Determination of the strain along a shortest lattice vector under uniaxial stress at which BiSbTeSe2 (single layer) attains a prescribed minimum direct gap

The question addressed here is which strain along a shortest lattice vector under uniaxial stress yields a minimum direct gap of 0.984 eV for BiSbTeSe2 (single layer), within 0.010 eV. It is answered by PBEsol calculations in VASP. The set of settings for which runs are possible is limited to 0, +1, +2 and +4 %.

A first run at 0 % gives 1.187 eV. With the first run placed at the extreme setting and its value too high, all remaining candidates lay on one side. Of these, +2 % was calculated next and yielded 1.094 eV. The straight line through the two latest values crosses the target at roughly +4.4 %. Accordingly, +4 % is chosen as the nearest available setting, and 0.983 eV is obtained. The target value, 0.984 eV, is thus reached within the tolerance, and the search was stopped.